For Ge6Te3Se2S (C2/m), the pressure yielding a lattice parameter b of 4.079 Å to within 0.002 Å is sought. PET-OMat-S calculations with UPET are used for this purpose. Only the settings 0, 0.5, 1 and 1.5 GPa were accessible to the calculations.

At 0 GPa, a value of 4.106 Å is obtained.

Because pressure usually shortens the lattice parameters and the current value was too high, 1 GPa was chosen for the next run, giving 4.079 Å.

The result falls within the tolerance, and the search was terminated at this point.